Which of 14 elemental crystals had a shear modulus of 40.40 GPa, within 7.00 GPa? We calculated one candidate after another with rVV10 in VASP 6.6.1. The table below lists the volume per atom of each candidate from earlier calculations.

```json
[
  {"candidate": "Re", "structure": "fcc", "volume per atom (Å³)": 15.42},
  {"candidate": "C", "structure": "diamond", "volume per atom (Å³)": 5.75},
  {"candidate": "Sn", "structure": "diamond", "volume per atom (Å³)": 37.43},
  {"candidate": "Cu", "structure": "fcc", "volume per atom (Å³)": 12.18},
  {"candidate": "Al", "structure": "fcc", "volume per atom (Å³)": 16.36},
  {"candidate": "Li", "structure": "fcc", "volume per atom (Å³)": 19.61},
  {"candidate": "Au", "structure": "fcc", "volume per atom (Å³)": 18.67},
  {"candidate": "Na", "structure": "bcc", "volume per atom (Å³)": 34.74},
  {"candidate": "Ag", "structure": "fcc", "volume per atom (Å³)": 18.15},
  {"candidate": "Pd", "structure": "fcc", "volume per atom (Å³)": 15.76},
  {"candidate": "Tc", "structure": "fcc", "volume per atom (Å³)": 14.88},
  {"candidate": "Ni", "structure": "fcc", "volume per atom (Å³)": 11.07},
  {"candidate": "K", "structure": "bcc", "volume per atom (Å³)": 67.76},
  {"candidate": "Si", "structure": "diamond", "volume per atom (Å³)": 20.63}
]
```

We relied on a trend seen earlier for elemental crystals, where those with a larger volume per atom mostly had a lower shear modulus. The shear modulus of Sn, the first candidate, was 18.39 GPa. Too low: the next choice was Na, whose volume per atom was smaller at 34.74 Å³. The result was 2.93 GPa. For Na, the value went the wrong way, which showed that the volume per atom was not the only factor. We carried on. To bring the value up, we picked Li, with a smaller volume per atom of 19.61 Å³, and obtained 5.89 GPa. The result was below the target, so Re came next, at a smaller volume per atom of 15.42 Å³. It gave 178.06 GPa. A straight line through the last two results put the target at a volume per atom of about 18.77 Å³. Of those left, Au came nearest, at 18.67 Å³, and gave 16.28 GPa. Since the result was too low, we chose Pd, with a smaller volume per atom of 15.76 Å³. It gave 40.08 GPa. This was the crystal the search had been looking for, found after six runs.